### Finding the pressure that gives PbO2 (rutile) a chosen density

Here the pressure serves as the setting to be tuned. The goal is a density of 10.53 g/cm³ for PbO2 (rutile), within 0.09 g/cm³, as calculated with PBEsol in the unnamed plane-wave code. The search is restricted to -2, -1, 0, 0.9, 2.1, 4.5, 9, 15, 22.5 and 30 GPa, since runs are possible at these settings alone.

The initial setting is 0 GPa. It gives 9.32 g/cm³. The last result was too low. The correction follows from the fact that pressure raises the density. The next run was made at 9 GPa. This gave 9.91 g/cm³. A linear estimate puts the target at roughly 18.46 GPa. The nearest setting, 15 GPa, gives 10.23 g/cm³. A straight line through the last two runs reaches the target at about 20.62 GPa. The nearest available setting is 22.5 GPa, which gives 10.59 g/cm³. This value is within the tolerance. The search ends after four runs.